Which of 11 crystals of space group P3m1 has a band gap of 1.72 eV, within 0.08 eV? To answer this, the band gap was calculated for one candidate at a time with HSE06@PBE in GPAW. All crystal structures were relaxed beforehand with PBEsol.

Each candidate's mean atomic mass, known before the search, is shown below.

```
candidate   mean atomic mass (u)
Ca2PCl                        37
Si2GeC3                       27
Mg3Zn2CdO6                    34
Mg3AsP                        36
AlGa7As8                      70
Zn6Te2SeS3                    69
MgZnAsF                       46
Al2SbAs                       63
Mg3Se2S                       44
Ga7InP8                       53
Cd6Te5Se                     116
```

Among crystals of space group P3m1, a higher mean atomic mass has mostly gone with a smaller band gap in earlier results, and the choice of candidates follows this trend.

To begin, Al2SbAs is taken, giving a band gap of 0.95 eV.

Since the value is below the target, the next choice is Mg3Se2S, whose mean atomic mass is lower at 44 u. The result is 3.61 eV.

Next, Ga7InP8 is chosen, since its mean atomic mass of 53 u lies nearest to 58 u, where a straight line through the last two results meets the target. It gives 1.70 eV.

Hence this crystal is the one being looked for, and no further candidates need to be examined.